For Al2Ru (I4/mmm), the lattice parameter a depends on the pressure. Runs with PBE in ABINIT 10.8.3 find the pressure that gives 3.1263 Å, within 0.0030 Å. The choice of setting is limited to 0, 4, 8 and 12 GPa.

Run 1 is at 0 GPa. It gives 3.1513 Å.

Result so far: too high. From physics, pressure usually shortens the lattice parameters. The search therefore continues with 8 GPa, which gives 3.1070 Å.

A linear estimate from the last two runs gives about 4.5 GPa. The run is made at 4 GPa, the nearest setting. Result: 3.1282 Å.

This is within the tolerance. The search ends.